Which of 13 crystals that contain zinc has a band gap of 1.4 eV, within 0.1 eV? I calculate the band gap with PBE+D3(BJ) in VASP, one candidate at a time.

For each candidate, the formation energy from earlier calculations is:

| candidate | structure | formation energy (eV/atom) |
|---|---|---|
| Zn2BiBr | R3m | -0.10 |
| Zn6P3Br2Cl | P31m | -0.41 |
| ZnSnS3 | R3c | -0.53 |
| ZnCdBrN | R3m | -0.09 |
| ZnCu | CsCl type | -0.09 |
| ZnPbTeSe | R3m | -0.24 |
| ZnSnPbS4 | R3m | -0.48 |
| ZnPTe3 | C2/m | 0.00 |
| ZnGa2S4 | I-42m | -0.82 |
| Zn2PBr | R3m | -0.41 |
| MgZnO2 | I4_1/amd | -2.11 |
| ZnSnO2 | Cm | -1.32 |
| ZnPbTe2 | P-6m2 | -0.11 |

In earlier results for crystals that contain zinc, the band gap mostly went down when the formation energy went up. This guides the search.

For ZnPTe3, the first candidate, the band gap comes out as 0.2 eV. Since this falls short, the next candidate should have a lower formation energy. I choose ZnGa2S4, at -0.82 eV/atom, and get 2.0 eV. A straight line through the last two results puts the target at a formation energy of about -0.55 eV/atom. Of the candidates left, ZnSnS3 comes nearest, with -0.53 eV/atom, and it gives 0.5 eV. After three runs, I stopped the search at this point. The results so far and the rule guiding the search place the wanted crystal at a formation energy between -0.82 eV/atom and -0.53 eV/atom, yet none of the candidates I have not tried falls in that interval. The closest result was that of ZnGa2S4, at 2.0 eV.